We want to find the pressure at which FeC5O5 (C2/c) has a minimum direct gap of 3.820 eV, within 0.010 eV. To find it, we use calculations with r2SCAN+D3(BJ), carried out in the unnamed code. Calculations are available only at the following settings: 0, 1.5, 3 and 6 GPa.

The search begins at 0 GPa, where the result is 3.908 eV.

Since the first run already sat at one end of the range of settings and its value was too high, the remaining candidates all lie on one side of it. Of these, 3 GPa comes next, and it gives 3.768 eV.

A linear estimate from the last two runs puts the target at about 1.9 GPa. The nearest setting we can use is 1.5 GPa, and it gives 3.820 eV.

That is close enough to 3.820 eV, and the search stops after three runs.